Among 11 crystals of two elements, one is sought whose minimum direct gap lies within 0.1 eV of 1.3 eV. Each candidate is calculated in turn with LDA in Quantum ESPRESSO 7.5. Structural relaxation preceded these calculations and was done with rev-vdW-DF2.

The mean atomic mass of each candidate is already known and is listed below.

| candidate | structure | mean atomic mass (u) |
|---|---|---|
| BN | Fmm2 | 12 |
| AlN | P6_3/mmc | 20 |
| HfSe2 | CdI2 type | 112 |
| SnO | Pmn2_1 | 67 |
| SnO | Cmce | 67 |
| GeS | Pnma | 52 |
| SnO | Cmc2_1 | 67 |
| PbO | Cmce | 112 |
| SnO | P4/nmm | 67 |
| PbTe | Cmcm | 167 |
| BN | P6_3/mmc | 12 |

Within crystals of two elements, the mean atomic mass and the minimum direct gap have so far tended to move in opposite directions, those with a higher mean atomic mass mostly having a smaller minimum direct gap. This informs the selection.

The first candidate is SnO (P4/nmm), and its minimum direct gap comes out at 2.0 eV.

This is too high, so a crystal with a higher mean atomic mass is taken next: HfSe2, with 112 u. It gives 1.3 eV.

The crystal sought has thus been found, and the search is complete.